The aim is to find the biaxial strain in the (0001) plane at which the in-plane stress of PtRh5B6 (R32) reaches 1.27 GPa, within 0.30 GPa. Calculations with PBEsol in VASP are used to answer this. At settings other than -1, -0.5, +0.5 and +1 %, no runs could be done.

Starting at -1 % gives a value of -2.80 GPa.

Up to this point the value was too low. It is known that more stretching needs more tensile stress, so the search moved to +0.5 % and obtained 1.48 GPa.

This is within the tolerance, so the search ended after two runs.

By interpolation between the runs, exactly 1.27 GPa corresponds to about +0.426 %.